The question was which of 11 crystals of space group Pm had a maximum zone-centre phonon frequency without LO shift of 349.17 cm⁻¹, within 20.00 cm⁻¹. I calculated the maximum zone-centre phonon frequency without LO shift for one candidate at a time with PET-OMat-S in UPET. The mean nearest-neighbour distance of each candidate was already known from earlier calculations:

```json
[
  {"candidate": "ZnAl2SnN4", "mean nearest-neighbour distance (Å)": 1.935},
  {"candidate": "V3Ga3N8", "mean nearest-neighbour distance (Å)": 1.835},
  {"candidate": "AlInB2N4", "mean nearest-neighbour distance (Å)": 1.624},
  {"candidate": "Pt4Si3Ge", "mean nearest-neighbour distance (Å)": 2.443},
  {"candidate": "AlGaSbP", "mean nearest-neighbour distance (Å)": 2.464},
  {"candidate": "Sc2Ga3InN6", "mean nearest-neighbour distance (Å)": 2.161},
  {"candidate": "Co2Pt2SiGe3", "mean nearest-neighbour distance (Å)": 2.377},
  {"candidate": "NiCu3Sb3As5", "mean nearest-neighbour distance (Å)": 2.485},
  {"candidate": "Al4SeS3", "mean nearest-neighbour distance (Å)": 2.337},
  {"candidate": "EuGa2Se2S2", "mean nearest-neighbour distance (Å)": 2.466},
  {"candidate": "ZrSiGe3SnN8", "mean nearest-neighbour distance (Å)": 1.853}
]
```

Among crystals of space group Pm, earlier results showed mean nearest-neighbour distance and maximum zone-centre phonon frequency without LO shift mostly moving in opposite directions: a larger mean nearest-neighbour distance usually meant a lower maximum zone-centre phonon frequency without LO shift. This guided the choice.

First I calculated NiCu3Sb3As5. Its maximum zone-centre phonon frequency without LO shift was 245.28 cm⁻¹.

That was too low, so I took a crystal with a smaller mean nearest-neighbour distance next: Co2Pt2SiGe3, with a mean nearest-neighbour distance of 2.377 Å. It gave 375.92 cm⁻¹.

A linear estimate from the previous two results put the target at a mean nearest-neighbour distance near 2.399 Å. Next was Pt4Si3Ge, whose mean nearest-neighbour distance of 2.443 Å was the closest left, and it came out at 392.14 cm⁻¹.

The step to Pt4Si3Ge led away from the target, against expectation, so the mean nearest-neighbour distance did not tell the whole story. The search continued. Since the value was too high, I went for EuGa2Se2S2, with a larger mean nearest-neighbour distance of 2.466 Å. It came out at 354.63 cm⁻¹.

The result was within the tolerance, so the search among the crystals ended here after four runs.